We want the pressure at which Co2PF (R-3m) has a volume per atom of 9.87 Å³, within 0.02 Å³. The calculations for this are done with PBEsol in VASP. One practical point before we go on: calculations can be done only at 0, 2, 4 and 6 GPa.

The calculation at 0 GPa comes first and gives 10.10 Å³.

So far the value is too high. Here some physics helps: pressure lowers the volume per atom. Following that, we try 2 GPa and get 9.99 Å³.

Following a straight line through the last two runs, the target should be at about 4.2 GPa. So we try 4 GPa, the nearest available setting, and get 9.88 Å³.

This result is within the tolerance, and we are done after three runs.

The runs described so far are gathered in the table below, from first to last.

```
pressure (GPa)  volume per atom (Å³)
0                              10.10
2                               9.99
4                               9.88
```